This memo describes a search for the share of Si replaced by C at which Si (diamond) has a density of 2.2 g/cm³, with a tolerance of 0.1 g/cm³. The calculations use BLYP in Quantum ESPRESSO. Calculations are available only at the following settings: 0, 25, 50, 75 and 100 %.

The first run, at 50 %, gives 3.1 g/cm³. This is above the target. As a single run does not show in which direction to move, a second run is made at 100 %. It gives 3.4 g/cm³. The step proved to be in the wrong direction. A run at 25 %, on the opposite side, yields 2.6 g/cm³. The change was in the correct direction but insufficient, so the search continues further to 0 %, where the value is 2.2 g/cm³. This meets the tolerance, and the search is complete after four runs.